# Crystals that contain vanadium screened by maximum zone-centre phonon frequency without LO shift

Out of 14 crystals that contain vanadium, one with a maximum zone-centre phonon frequency without LO shift of 285 cm⁻¹ is sought, within 20 cm⁻¹. Each candidate is calculated in turn with SevenNet-l3i5 in SevenNet. The bulk modulus of each candidate is known from earlier calculations:

```
candidate   structure  bulk modulus (GPa)
V4AlTe8         F-43m                  43
TaVMoC3          P3m1                 306
Zr2VN3           Immm                 256
YVSi2          Pmc2_1                 100
ZrVC2          P4/mmm                 234
Zr2TiVC4         Pmmm                 231
TaVN2           P-6m2                 334
TiVGe4           F222                 113
TaV2C3          P-6m2                 223
VWCN             Pmm2                 367
VWN2             Pmm2                 366
VSn3Se2S6          C2                  33
TiVMnFe          P4mm                 188
ZrHfNb2VN5       Imm2                 261
```

For crystals that contain vanadium, earlier results show that the maximum zone-centre phonon frequency without LO shift is mostly higher where the bulk modulus is higher. This helps in choosing which candidate to try.

The first calculation, for TiVMnFe, gives 322 cm⁻¹. Since the value is too high, TiVGe4 is chosen next for its lower bulk modulus, 113 GPa. It gives 329 cm⁻¹. Contrary to the rule of thumb, TiVGe4 takes the value away from the target. So the bulk modulus does not settle everything. The search proceeds. Since the value is too high, YVSi2 is chosen next for its lower bulk modulus, 100 GPa. It gives 423 cm⁻¹. For YVSi2 the value went the wrong way, contrary to the rule of thumb. The bulk modulus alone does not decide the outcome, and the search continues. Since the value is too high, VSn3Se2S6 is chosen next for its lower bulk modulus, 33 GPa. It gives 289 cm⁻¹. This is the crystal the search was aiming for.